The question in this section is which of 12 crystals that contain nitrogen has a minimum direct gap of 5.8 eV, to within 0.1 eV. The minimum direct gap was calculated one candidate at a time with LAK in VASP 6.6.1. Before these calculations, the structures were relaxed using a different method, PBE. The mean atomic mass of each candidate is already known and is listed in the table below.

\begin{tabular}{lrr}
\hline
candidate & structure & mean atomic mass (u) \\
\hline
Si3N4 & P31c & 20.04 \\
GaN & wurtzite & 41.87 \\
Y2Sc2AlN5 & R3m & 36.47 \\
AlGa2In3N6 & P3m1 & 49.58 \\
AlGa5N6 & P31m & 38.30 \\
Sc4InN5 & R3m & 36.47 \\
Y2Sc4GaN7 & R3m & 37.53 \\
Sc2GaInN4 & R3m & 41.31 \\
AlIn3N4 & Pmm2 & 53.43 \\
Zr3Si3N8 & R3 & 33.57 \\
Sc2InN3 & Immm & 41.13 \\
ScAl2InN4 & I-4 & 33.72 \\
\hline
\end{tabular}

Previous results indicate that, for crystals that contain nitrogen, those with a higher mean atomic mass tend to have a smaller minimum direct gap. I used this to select the candidates.

For the first candidate, AlIn3N4, the minimum direct gap is 0.8 eV.

The value is below the target, so the next candidate has a lower mean atomic mass. This is Si3N4 (20.04 u), which gives 5.8 eV.

Since this is within the tolerance, the search ended here with the crystal that was being looked for, having needed two runs.